The question was at which pressure the lattice parameter c of HgS (P3_221) would reach 9.59 Å, within 0.01 Å. Calculations with optPBE-vdW in VASP were used to answer it. No settings other than 0, 0.5, 1, 1.5 and 2 GPa could be used for the runs.

The value obtained in the first run, at 0 GPa, was 9.74 Å.
The current result was too high. As pressure usually shortens the lattice parameters, the setting was moved to 1 GPa, where the value came out at 9.65 Å.
By a linear estimate through the last two points, the target lay at about 1.67 GPa. At 1.5 GPa, the nearest setting that could be used, the result was 9.61 Å.
Since the last step had moved toward the target without reaching it, the search went on to 2 GPa. This gave 9.58 Å.
It fell within the tolerance, so the search stopped at this point.

For reference, every run of this search is collected below in chronological order.

| pressure (GPa) | c (Å) |
|---|---|
| 0 | 9.74 |
| 1 | 9.65 |
| 1.5 | 9.61 |
| 2 | 9.58 |